## Search for a target maximum gap near the Fermi level among point defects in crystals that contain tin

The search covers 11 point defects in crystals that contain tin, with the goal of a maximum gap near the Fermi level of 1.263 eV to within 0.080 eV. Candidates are calculated one by one with HISS as implemented in the unnamed plane-wave code. The table below lists the distance to the site's neighbours of each candidate, taken from earlier calculations.

| candidate | crystal structure | defect | mean distance to neighbours (Å) |
|---|---|---|---|
| Zn2Sn2SbAs3 | C2 | Cd-doped, cell of 32 atoms | 2.650 |
| SrSnO3 | Imma | 4.17% S | 2.348 |
| CdSiSnO5 | C2/c | In-doped, cell of 32 atoms | 1.998 |
| Cu2ZnSnS4 | I-42m | Fe-doped, cell of 32 atoms | 2.365 |
| CdSnAs2 | I-42d | In-doped, cell of 32 atoms | 2.614 |
| Cu2ZnSnSe4 | I-42m | Nb-doped, cell of 40 atoms | 2.477 |
| ZnSnAs2 | I-42d | Si-doped, cell of 32 atoms | 2.386 |
| SiSn6O8 | F-43m | 16.7% Ge | 1.853 |
| ZnCuAgSnTe4 | I-4 | Ti-doped, cell of 32 atoms | 2.622 |
| CdAg2SnSe2S2 | Fmm2 | O-doped, cell of 32 atoms | 2.267 |
| SnPb3Se4 | Pmn2_1 | Ge-doped, cell of 32 atoms | 3.011 |

In earlier results for point defects in crystals that contain tin, those with a larger distance to the site's neighbours mostly had a smaller maximum gap near the Fermi level. The search relies on this trend when choosing candidates.

The calculation for Cd-doped Zn2Sn2SbAs3, the first candidate, gives 0.824 eV. Since the result is below the target, a crystal with a smaller distance to the site's neighbours is chosen next. This is In-doped CdSnAs2, whose distance to the site's neighbours is 2.614 Å, and its result is 0.645 eV. The value for In-doped CdSnAs2 runs against the expected trend and lies further from the target. Other factors besides the distance to the site's neighbours play a part, and the search continues. Because the last result is too low, the search moves to a crystal with a smaller distance to the site's neighbours, namely Si-doped ZnSnAs2 (2.386 Å). The result is 1.301 eV. This is close enough to the target of 1.263 eV, and the search among the crystals ends here.